**The minimum direct gap of crystals of space group R-3c that contain oxygen and a search for a set value**

We look for a crystal among 10 crystals of space group R-3c that contain oxygen with a minimum direct gap of 2.73 eV. A result within 0.10 eV counts. Each candidate is calculated on its own with HSE06@PBE in GPAW. The crystal structures were relaxed with PBEsol before these calculations.

The table below gives the known mean atomic mass of every candidate.

```
candidate  mean atomic mass (u)
LiNO3                     13.79
CdGeO3                    46.61
Ga2O3                     37.49
MgCO3                     16.86
ZnCO3                     25.08
LiAsO3                    25.97
Ca4PtO6                   41.04
LaGaO3                    51.33
LiPO3                     17.18
ZnSiO3                    28.29
```

I used a trend from earlier results for crystals of space group R-3c that contain oxygen. In these, a higher mean atomic mass mostly comes with a smaller minimum direct gap.

First we calculate MgCO3. It gives 7.67 eV. Since the result is too high, we look for a higher mean atomic mass. CdGeO3 has 46.61 u. Its result is 2.69 eV. This is within the tolerance. So this crystal is the one, found after two runs.